# A target volume per atom for GeO2 (rutile) and the strain along [001] under uniaxial stress that yields it

The task is to find the strain along [001] under uniaxial stress at which GeO2 (rutile) has a volume per atom of 9.314 Å³. A deviation of 0.010 Å³ is allowed. Each run uses rigid-ion Morse in LAMMPS. Only a fixed set of settings is available. These are -4.5, -3, -1.5 and 0 %.

The first setting tried is -3 %. It yields 9.292 Å³. Our value is too low. It is known that stretching a crystal usually gives it more volume. This points to 0 % as the next setting. With 0 %, the value is 9.404 Å³. The results at -3 % and 0 % lie on either side of the target. A run at -1.5 %, between them, gives 9.347 Å³. The settings -3 % and -1.5 % sit next to each other, and 9.314 Å³ lies between their results. The tolerance is not met by either. The nearest result is 9.292 Å³, from -3 %. A straight line through both results crosses 9.314 Å³ at about -2.4 %.